Finding the share of Ga replaced by Al that gives GaInCu2O4 (P-3m1) the wanted band gap

The question here is at which share of Ga replaced by Al the band gap of GaInCu2O4 (P-3m1) reaches 0.575 eV, within 0.010 eV. I answer it with calculations using PBE in Quantum ESPRESSO 7.5. Runs are possible only at the following settings: 0, 33.3, 66.7 and 100 %.

I start at 33.3 %, which gives 0.488 eV.

That is too low. With one run it is not yet clear which way to go, so a second run is made at 100 %. It gives 0.634 eV.

A straight line through the last two runs reaches the target at about 73 %. The nearest available setting is 66.7 %, which gives 0.574 eV.

This meets the target of 0.575 eV within the tolerance, which ends the search.